Runs with r2SCAN in VASP are used to determine the strain along [001] under uniaxial stress at which Ge3SnO8 (P2) has a mean nearest-neighbour distance of 1.8790 Å, within 0.0008 Å. Runs can be carried out at -2, -1, 0, +1 and +2 %, and nowhere in between.

The search begins at 0 %, which gives 1.8873 Å.

At this stage the result is too high. It is known that stretching a crystal usually moves its atoms apart, so the search moved to -1 %, which gave 1.8833 Å.

On a linear estimate from the two latest runs, the target lies near -2.1 %. The nearest setting is -2 %, giving 1.8788 Å.

As this is within the tolerance around the target, the search ends.